## Searching crystals of two elements for a target minimum direct gap

The task is to identify which of 11 crystals of two elements reaches a minimum direct gap of 7.8 eV within 0.3 eV. Calculations with HSE03 in the unnamed plane-wave code treat one candidate at a time. All calculations start from structures relaxed beforehand with PBEsol.

The following table gives the known mean atomic mass of every candidate.

```
candidate        mean atomic mass (u)
TiO2 (P4_2/mnm)                    27
CO2 (P6_222)                       15
CdO (wurtzite)                     64
Al2O3 (R-3c)                       20
Ge3P4 (P31c)                       49
Nb2O5 (Cmmm)                       38
ScN (P6_3/mmc)                     29
SnO2 (Pbca)                        50
TiO2 (Pnma)                        27
InN (wurtzite)                     64
Si9Ge5 (R3m)                       44
```

For crystals of two elements, earlier results indicate that the mean atomic mass and the minimum direct gap mostly move in opposite directions: a higher mean atomic mass tends to accompany a smaller value of minimum direct gap. The choice of candidates follows this.

First, Nb2O5 is calculated, giving a minimum direct gap of 3.3 eV.

To raise the value, the next candidate is Al2O3, with a lower mean atomic mass of 20 u. Its result is 7.7 eV.

With this result the search for a crystal matching 7.8 eV is complete.